Target: a minimum direct gap of 1.209 eV for Ba2TiPbO6 (P4/mmm), within 0.060 eV. The pressure is varied. Runs use r2SCAN in the unnamed plane-wave code. Runs are available only at 0, 5, 10 and 15 GPa.

At 0 GPa, the first run gives 0.753 eV. First run: extreme setting, value too low. Remaining settings lie on one side. Run at 5 GPa gives 1.086 eV. Right direction, but not far enough. So the next run is at 10 GPa. Result: 1.381 eV. Result: no setting found. The target, 1.209 eV, sits between the values for the neighbouring settings 5 GPa and 10 GPa. 5 GPa is nearest with 1.086 eV. A linear estimate places 1.209 eV at about 7.1 GPa.